This experiment searches 10 crystals of space group Im-3m for a shear modulus of 19.3 GPa, with a tolerance of 3.0 GPa. The shear modulus of each candidate is obtained separately with PET-OMAD-S in UPET.

For each candidate, the formation energy is already available from previous calculations, as follows.

\begin{tabular}{lr}
\hline
candidate & formation energy (eV/atom) \\
\hline
Sc4CuAg3 & -0.2742 \\
Sc3TiRu4 & -0.5629 \\
Al4Ru3Os & -0.5579 \\
Te3Se & 0.0207 \\
AgSe3 & -0.0069 \\
VRh12Sb3 & -0.3003 \\
ScZr3Ru4 & -0.6603 \\
Cd7Pt3 & -0.1856 \\
Ti4BeRu3 & -0.5432 \\
Li3ScPd4 & -0.5563 \\
\hline
\end{tabular}

Earlier work on crystals of space group Im-3m shows that a higher formation energy is mostly found together with a lower shear modulus, and this is used to direct the search.

The search starts with Ti4BeRu3, which gives 85.3 GPa. The result exceeds the target. The next candidate therefore has a higher formation energy: AgSe3 (-0.0069 eV/atom), which gives 19.3 GPa. That identifies the crystal in question, and the search stops here.